# Screening crystals of space group Imm2 for a specified effective hole mass

Among 11 crystals of space group Imm2, a crystal is sought with an effective hole mass of 0.124 mₑ, within a tolerance of 0.030 mₑ. The effective hole mass of each candidate is calculated in turn with PBE, using the unnamed plane-wave code.

The candidates, together with their minimum direct gaps from earlier calculations, are listed below.

```
candidate   minimum direct gap (eV)
Al2GaSb2As                    0.439
LuYAl2O6                      4.529
Al5AsP4                       1.462
Ga5AsP4                       1.216
Be3CdHgSe5                    1.160
Al2InAs2P                     1.305
CsInBrF2                      3.256
Mg3CdHgSe5                    1.118
ZnCd4S5                       1.141
Hf3Si3N8                      1.415
Al2GaAs2P                     1.540
```

The choice is guided by a trend in earlier results for crystals of space group Imm2: those with a larger minimum direct gap mostly show a larger effective hole mass.

The search begins with Ga5AsP4, whose effective hole mass is calculated to be 0.175 mₑ.

The result lies above the target. A candidate with a smaller minimum direct gap is therefore selected, namely Mg3CdHgSe5, at 1.118 eV, and its calculation yields 0.367 mₑ.

Against the expected tendency, Mg3CdHgSe5 lies further from the target than before. The minimum direct gap evidently does not determine the outcome on its own, and the search proceeds. Since the value exceeds the target, the next candidate should have a smaller minimum direct gap. The choice falls on Al2GaSb2As (0.439 eV), which gives 0.103 mₑ.

With this value, the crystal meets the target of 0.124 mₑ and the search is complete after three runs.